This section searches for the biaxial strain in the (001) plane that brings the band gap of Ba2ZrPbO6 (P4/mmm) to 0.203 eV, to within 0.009 eV, using PBE calculations in GPAW. For this question the available settings are -3, -1.5, 0 and +1.5 %. No other values can be computed.

The search starts at 0 %, with a result of 0.270 eV. With the result too high and only one point so far, a second run at +1.5 % is needed. It yields 0.203 eV. This meets the target of 0.203 eV within the tolerance, and no further runs are needed.